Share of Pb replaced by Sn as a means to set the Debye temperature of PbTe (rock salt)

Using VASP with PBEsol, we search for the share of Pb replaced by Sn that brings the Debye temperature of PbTe (rock salt) to 193.32 K within 2.00 K. Calculations are available only at 0, 25, 50, 75 and 100 %.

A first calculation at 0 % yields 185.29 K. An end setting was tried first, and its result fell below the target. Settings on one side are left, so 25 % is run next, yielding 194.24 K. With this result within tolerance, the search for 193.32 K ends. By interpolation, the value 193.32 K itself corresponds to about 22.4 %.